## Search for the thickness of a film with (100) faces at which Y2Sc3N5 (C2/m) reaches a target mean nearest-neighbour distance

The mean nearest-neighbour distance of Y2Sc3N5 (C2/m) is to reach 2.17 Å, within 0.01 Å, by choice of the thickness of a film with (100) faces. Runs use PET-MAD-S 1.6 in UPET 0.3.1. Runs are possible only at the following settings: 4.8, 9.5, 14.3 and 19.1 Å.

Starting at 14.3 Å gives 2.15 Å. Too low. With one run the direction is unknown, so a second run is made at 4.8 Å: 2.07 Å.

Wrong direction. The next run, at 19.1 Å on the other side, gives 2.17 Å. The result is within the tolerance, and the search stops.